**Identification among crystals of four elements of a crystal with a given elastic constant C12**

From a set of 10 crystals of four elements, a crystal with an elastic constant C12 of 17.43 GPa (tolerance 1.00 GPa) is sought. The calculations are carried out with optB88-vdW in CP2K 2026.2, for one candidate at a time.

The following table lists the mean nearest-neighbour distance of the candidates, taken from previous calculations.

```
candidate   structure  mean nearest-neighbour distance (Å)
SnPbTeS        P4/mmm                               3.1421
AlInAsP          P3m1                               2.5037
AlInSbAs         P3m1                               2.5927
InSnPBr           R3m                               2.8916
HgSiPN           P3m1                               2.0013
YAlInN3          P3m1                               2.2603
AlIn2Sb2As      I-4m2                               2.7131
CsKHCl           P4mm                               2.7779
SnBiSbTe4         R3m                               3.1537
Zn3HgSeS3        P3m1                               2.4100
```

The search is guided by earlier results for crystals of four elements: in these, a larger mean nearest-neighbour distance is mostly accompanied by a lower elastic constant C12.

The initial calculation, for SnPbTeS, returns 41.93 GPa.

With the value too high, SnBiSbTe4 is chosen next for its larger mean nearest-neighbour distance of 3.1537 Å. The calculation returns 16.97 GPa.

The deviation from the target is within the tolerance, which identifies this crystal as the one sought.